Goal: find among 15 crystals of space group I4/mmm one with a Debye temperature of 207.5 K within 10.0 K. Candidates are calculated one after another using PBEsol in the unnamed plane-wave code.

Known mean nearest-neighbour distances from earlier calculations, listed by candidate:

```
candidate	mean nearest-neighbour distance (Å)
SrCu2S2	2.5115
Ba2Sb	3.5181
Cu2AgPt	2.6218
TaV6	2.5817
TiMo8	2.6938
ThAl8Fe4	2.5870
K2Na3Br5	2.9727
Ba8As4H2O	2.7996
ZrPt8	2.7792
TaAl3	2.7075
LiHf2	3.0029
HfTi2N3	2.0872
Ni8W	2.4736
NiAgRu2	2.5880
Cu2Ir	2.5547
```

Guide for this search: among crystals of space group I4/mmm, those with a larger mean nearest-neighbour distance mostly have a lower Debye temperature. This comes from earlier results. The first candidate is ZrPt8. Its Debye temperature comes out as 296.2 K. That is too high. Next comes a crystal with a larger mean nearest-neighbour distance: K2Na3Br5, at 2.9727 Å. It gives 191.0 K. The value is too low, so the search moves to a smaller mean nearest-neighbour distance. Ba8As4H2O has 2.7996 Å, and its result is 209.2 K. This is the crystal that was looked for. The search ends here.